I searched for the strain along [100] under uniaxial stress at which the volume per atom of Nd2CuO4 (I4/mmm) comes to 12.879 Å³, with a tolerance of 0.010 Å³, running PBEsol in VASP. The only settings I can do runs at are 0, +1.5, +3 and +4.5 %.

First I tried 0 %. That gives 12.741 Å³. The result so far is too low, and stretching a crystal usually gives it more volume. That points to +1.5 %, and the run there gave 12.807 Å³. The straight line through the last two results hits the target around +3.1 %. The closest setting is +3 %, and that gives 12.878 Å³. That is within the tolerance, so I stopped there.

To sum up, here is each run in the sequence I carried them out:

```
strain (%)  volume per atom (Å³)
0                         12.741
1.5                       12.807
3                         12.878
```